It is asked at which strain along [110] under uniaxial stress the volume per atom of SiO2 (I-42d) reaches 15.48 Å³, within 0.02 Å³. The question is answered by calculations with PBEsol in VASP. The settings open to calculation are restricted to 0, +1, +2 and +3 %.

The first run, at 0 %, gives 15.33 Å³. Because the current result is too low and stretching a crystal usually gives it more volume, the search proceeds to +2 %. The value found there is 15.65 Å³.

A straight line drawn through the last two points meets the target at about +0.9 %. The next run is carried out at the nearest available setting, +1 %, with the result 15.49 Å³. Since this falls within the tolerance, the search is complete, three runs having been made.